I want to know at what strain along [0001] under uniaxial stress the volume per atom of MgZn2CdS4 (P3m1) comes to 22.56 Å³, within 0.03 Å³, and I determine this from MACE-MPA-0 calculations run in MACE 0.3.16. For this check, calculations are possible at -3, -1.5, 0, +1.5 and +3 % only, and I cannot add intermediate settings.

Starting point: 0 %, with a result of 22.42 Å³. It is known that stretching a crystal usually gives it more volume. The value I have is too low, so I stepped to +1.5 % on the appropriate side and obtained 22.57 Å³. That meets the target within tolerance. I ended the search after two runs. Exactly 22.56 Å³ would need about +1.40 %, interpolated between the runs.